A substitution energy of 0.881 eV is wanted, within 0.100 eV. The candidates are 10 point defects in crystals that contain gallium. Each is calculated in turn, with r2SCAN+D3(BJ) in the unnamed code.

For each candidate, distance to the site's neighbours has already been calculated. The results are given in the table.

```
candidate   crystal structure                      defect  mean distance to neighbours (Å)
Al2GaTe3                 C2/m  Cd-doped, cell of 36 atoms                             2.80
GaAlP2                  P-4m2  Ge-doped, cell of 32 atoms                             2.37
GaInAs2                   R3m  Cd-doped, cell of 28 atoms                             2.63
GaIn3TeSe3               P3m1  Br-doped, cell of 32 atoms                             2.83
GaIn3AsP3                  Cm  Cd-doped, cell of 32 atoms                             2.54
Al4Ga2P3N3               P3m1  In-doped, cell of 48 atoms                             2.41
GaP               zinc blende   W-doped, cell of 32 atoms                             2.34
GaB5As6                    Cm  Se-doped, cell of 36 atoms                             2.14
GaS                      R-3m  Hg-doped, cell of 28 atoms                             2.56
Ba2MgGa7                P-4m2  Sn-doped, cell of 40 atoms                             2.76
```

It has been found for point defects in crystals that contain gallium that, where the distance to the site's neighbours is larger, the substitution energy is mostly lower. This guides the search.

For Cd-doped GaIn3AsP3, taken first, a substitution energy of 1.104 eV is found.

The result is too high. A larger distance to the site's neighbours is therefore sought. Hg-doped GaS is chosen (2.56 Å), and it gives 1.888 eV.

For Hg-doped GaS, the value moved the wrong way. The distance to the site's neighbours is therefore not the only factor. The search goes on. Being too high, this led us to a candidate with a larger distance to the site's neighbours, namely Cd-doped Al2GaTe3 (2.80 Å), for which the calculation gives 0.757 eV.

The target is placed at a distance to the site's neighbours of about 2.77 Å by a straight line. The nearest candidate left is Sn-doped Ba2MgGa7, with 2.76 Å. It gives -0.114 eV.

The result for Sn-doped Ba2MgGa7 does not follow the rule of thumb. It is further from the target. More than the distance to the site's neighbours must matter. The search continues. To bring the value up, we move to a smaller distance to the site's neighbours and take Cd-doped GaInAs2, at 2.63 Å. The calculation gives 0.931 eV.

The target of 0.881 eV is met by this crystal. The search stops here.